The question is which of 10 crystals of space group P4/nmm that contain oxygen reaches a minimum direct gap of 1.1 eV within 0.1 eV. Calculations with PBEsol in GPAW 26.7.0 address one candidate at a time.

The table lists the mean atomic mass of each candidate, known beforehand.

| candidate | mean atomic mass (u) |
|---|---|
| ZrSO | 46 |
| NbAsO5 | 35 |
| VPO5 | 23 |
| CuBiSeO | 92 |
| ZrSeO | 62 |
| Na2InH4IO4 | 30 |
| LaCuTeO | 87 |
| Bi2Se2O | 118 |
| Na2InH4ClO4 | 22 |
| TaPO5 | 42 |

Earlier results for crystals of space group P4/nmm that contain oxygen show that those with a higher mean atomic mass mostly have a smaller minimum direct gap. This guides the choice of candidates. The first candidate is NbAsO5, with a minimum direct gap of 3.3 eV. Above target. LaCuTeO, whose mean atomic mass is higher at 87 u, gives 1.1 eV. This crystal matches the target of 1.1 eV. The search ends after two runs.